A search over the share of S replaced by Se for a target density of LiSbS2 (C2/c)

Using VASP 6.6.1 at the PBEsol level, I search for the share of S replaced by Se that brings the density of LiSbS2 (C2/c) to 4.1 g/cm³, with a tolerance of 0.1 g/cm³. Calculations were feasible at 0, 25, 50, 75 and 100 % and at no other setting.

I start at 100 % and obtain 5.3 g/cm³. My first result, obtained at one limit of the settings, exceeded the target. With only one direction left to explore, I ran 75 % next and obtained 5.0 g/cm³. Moving on in the same direction to 50 %, since the last step fell short, I find 4.7 g/cm³. The change was in the right direction yet too small. I move further, to 25 %, and obtain 4.4 g/cm³. I continue in the same direction to 0 %, as the previous step was too short. It gives 4.1 g/cm³. The result agrees with 4.1 g/cm³ within the tolerance, which concluded the search. In total I made five runs.

The table below lists all runs described above, in the order in which I performed them.

| share replaced (%) | density (g/cm³) |
|---|---|
| 100 | 5.3 |
| 75 | 5.0 |
| 50 | 4.7 |
| 25 | 4.4 |
| 0 | 4.1 |